On the share of Nb replaced by Ta required for a given work function of NbAlTe4 (single layer)

Calculations with PBE, performed in GPAW, are used to determine the share of Nb replaced by Ta at which NbAlTe4 (single layer) attains a work function of 4.691 eV, to within 0.005 eV. The crystal structures had been relaxed beforehand with PBEsol. The set of settings at which calculations were possible is limited to 0, 25, 50 and 75 %.

A first run is made at 50 %, giving 4.742 eV. Being too high, the first value calls for a second run, since the appropriate direction cannot be inferred from one result. At 0 %, the value is 4.797 eV. The last two results, joined by a straight line, indicate a setting of about 96 %. The next run uses the closest available value, 75 %, and gives 4.694 eV. This meets the target: at 75 %, the value is 4.694 eV.